For Ba3Nb2ZnO9 (P-3m1), we look for the biaxial strain in the (0001) plane that gives a maximum zone-centre phonon frequency without LO shift of 768 cm⁻¹ (within 3 cm⁻¹). Calculations with PET-OMat-S in UPET 0.3.1 will tell us. Keep in mind that we cannot pick any setting we like. Runs exist for -2.4, -1.2, 0, +1.2 and +2.4 % and nothing else.

The first run is at 0 %. It gives 748 cm⁻¹. The result lies below the target. One run gives no direction, so we test +1.2 %. That gives 735 cm⁻¹. A linear estimate from the last two runs puts the target near -1.8 %. We take the closest setting we have, -2.4 %. The result is 778 cm⁻¹. Draw a straight line through the last two runs. It reaches the target at about -1.6 %. The nearest available setting is -1.2 %. It gives 762 cm⁻¹. None of the settings gives a result within the tolerance. The target of 768 cm⁻¹ is bracketed by the neighbours -2.4 % and -1.2 %. Of these, -1.2 % comes closest, with 762 cm⁻¹. If we join the two results by a straight line, the target sits at about -1.6 %.

Here is the full list of runs. The order is the order of calculation.

```
strain (%),"max. phonon at Γ, no LO shift (cm⁻¹)"
0,748
1.2,735
-2.4,778
-1.2,762
```